We want to find, among 12 crystals of space group C2/m, one whose Young's modulus is 117 GPa to within 10 GPa. Each candidate is calculated in turn with PET-OMAD-S in UPET 0.3.1.

For each candidate, the mean nearest-neighbour distance is known from earlier work, and the table below summarises it.

```
candidate,mean nearest-neighbour distance (Å)
Ca6MgAu,3.123
HgSn2Pb3Te6,3.119
NbW2Si4Ge2,2.615
Ta2Nb3WC6,2.198
BaSrPd4Sb4,2.777
YSc4N5,2.217
LaAg2PS4,2.565
Ta2NbC3,2.210
Ta3WO8,1.996
NbAsP,2.490
Ge4SnSe4S,2.736
Y2Sc5N7,2.245
```

To pick candidates, we rely on what earlier results for crystals of space group C2/m show: those with a larger mean nearest-neighbour distance mostly have a lower Young's modulus.

A first calculation for BaSrPd4Sb4 gives a Young's modulus of 60 GPa. Below target. A candidate with a smaller mean nearest-neighbour distance is taken: NbW2Si4Ge2, mean nearest-neighbour distance = 2.615 Å, giving 337 GPa. Drawing a straight line through the two latest results suggests a mean nearest-neighbour distance of roughly 2.744 Å. The closest remaining crystal is Ge4SnSe4S, at 2.736 Å, which yields 78 GPa. The search ends here without a match. Going by the results so far and the rule that guided the search, the crystal we are after should have a mean nearest-neighbour distance between 2.615 Å and 2.736 Å, but none of the candidates we have not yet tried falls in that range. The closest result came from Ge4SnSe4S, at 78 GPa.